Tuning the mean nearest-neighbour distance of SnSe (single layer) by biaxial strain in its plane

Which biaxial strain in its plane gives SnSe (single layer) a mean nearest-neighbour distance of 2.7311 Å? The tolerance is 0.0005 Å. Runs with PET-OMat-S in UPET 0.3.1 settle this. Only the settings -2, -1, 0, +1 and +2 % are available for runs.

The search starts at 0 %. The value there is 2.7289 Å. The result is too low. A second point is needed to find the direction. At -1 % the value is 2.7312 Å. The tolerance is met. The search is complete after two runs.